**Screening of crystals that contain osmium for a target density**

The question is which of 14 crystals that contain osmium has a density of 6.71 g/cm³, within 0.40 g/cm³. The density is calculated for one candidate at a time with PBE in VASP. The candidates are listed below with their mean atomic mass, which is known beforehand.

| candidate | structure | mean atomic mass (u) |
|---|---|---|
| La2Os | cubic Laves | 156.02 |
| Ba3PdOs | Pm-3m | 141.73 |
| Cu2Os | I4/mmm | 105.77 |
| ErOs | rock salt | 178.75 |
| OsBr2 | P6_3/mmc | 116.68 |
| AlOs3 | Cu3Au type | 149.42 |
| RuOs2 | I4_1/amd | 160.51 |
| Os3H8 | Pm-3m | 52.61 |
| HgOs | rock salt | 195.41 |
| OsC3 | Cu3Au type | 56.57 |
| Sr3Os | P4/mmm | 113.27 |
| OsC2 | P6_3/mmc | 71.42 |
| TmOsH | P4/nmm | 120.06 |
| TlOs2 | cubic Laves | 194.95 |

Within crystals that contain osmium, those with a higher mean atomic mass have in earlier results mostly shown a higher density. The next candidate is chosen with this in mind. The search begins with Cu2Os. Its density is 13.68 g/cm³. This is too high, so a crystal with a lower mean atomic mass is taken next: Os3H8, with a mean atomic mass of 52.61 u. It gives 6.62 g/cm³. This crystal is therefore the one sought, and the search ends.